The question was at which share of Si replaced by Ge the estimated Vickers hardness of Si3Sn (Fmm2) would be 5.32 GPa, with a tolerance of 0.06 GPa. It was answered by runs with PBEsol in the unnamed code. Only the settings 0, 33.3, 66.7 and 100 % were open to calculation.

A first calculation at 33.3 % yielded 4.84 GPa. The result was too low, and by itself it could not show the direction to take. A run at 66.7 % followed and gave 4.46 GPa.

The previous step had gone the wrong way. With the direction reversed, the next run at 0 % gave 5.34 GPa. This lay within the tolerance, and no further settings were tried.